The aim is to locate the thickness of a film with (10-10) faces for which the band gap of BP (wurtzite) comes to 0.69 eV within 0.01 eV, using r2SCAN in VASP 6.6.1. The crystal structures were relaxed beforehand with PBE. Only 8.3, 11.1, 13.9 and 16.6 Å are available as settings for the runs.

At 8.3 Å, the first result is 0.92 eV. The first run used the setting at the very end of the range, and its result was too high, so the search continued with the settings on the only side left, beginning with 11.1 Å. It gave 0.76 eV. Continuing in the same direction to 13.9 Å, since the previous step did not go far enough, gives 0.69 eV. That falls within the tolerance, so no further runs are needed.

For reference, here are all the runs described above, in the order I made them:

| thickness (Å) | band gap (eV) |
|---|---|
| 8.3 | 0.92 |
| 11.1 | 0.76 |
| 13.9 | 0.69 |